Target band gap of YNbO4 (P2_1): scan over biaxial strain in the (100) plane

The task was to find the biaxial strain in the (100) plane at which the band gap of YNbO4 (P2_1) reached 2.389 eV, within 0.010 eV. This was answered with calculations using PBEsol in ABINIT 10.8.3. Runs could be carried out only at -2.4, -1.6, -0.8 and 0 %.

The first run, at 0 %, gave 2.583 eV.

The opening run sat at one end of the range of settings, and its result was too high. That left settings on one side only, and the run at −1.6 % that followed gave 2.470 eV.

From the last two runs, a linear estimate placed the target near −2.75 %. We used the closest available setting, −2.4 %, and obtained 2.393 eV.

The value fell within the tolerance around the target of 2.389 eV, which ended the search.